Among 15 crystals of space group Pm-3m, one with a longitudinal speed of sound of 4.174 km/s is sought, within 0.200 km/s. The longitudinal speed of sound comes from LDA runs in VASP, one candidate after the other. The table lists the volume per atom of each candidate, taken from earlier calculations.

```
candidate  volume per atom (Å³)
YIn3N4                     12.8
Mn3RhN                     10.0
Hf4CN3                     11.3
Ge                         18.8
Fe3RhN                     10.1
ScIn3N4                    12.0
Y4SeS3                     20.6
Hf4C3N                     11.8
Ti3NiSi8                   15.8
ScAl3N4                     9.0
Sn3PbS4                    23.6
RbAg3Cl4                   22.1
Ba3SnO                     30.3
MgZn3Se4                   18.3
SnPb3S4                    24.6
```

Earlier results for crystals of space group Pm-3m show that those with a larger volume per atom mostly have a lower longitudinal speed of sound. This guides the choice of candidate.

1. First: YIn3N4. Result: 6.446 km/s.
2. The result exceeds the target, so a crystal with a larger volume per atom follows. Y4SeS3, with 20.6 Å³, gives 5.584 km/s.
3. That is too high, so the next candidate has a larger volume per atom: SnPb3S4, at 24.6 Å³. It gives 3.888 km/s.
4. The last two results, joined by a straight line, reach the target at a volume per atom of about 23.9 Å³. Of those left, Sn3PbS4 (23.6 Å³) is closest. It gives 4.308 km/s.

This crystal meets the target of 4.174 km/s, and the search ends after four runs.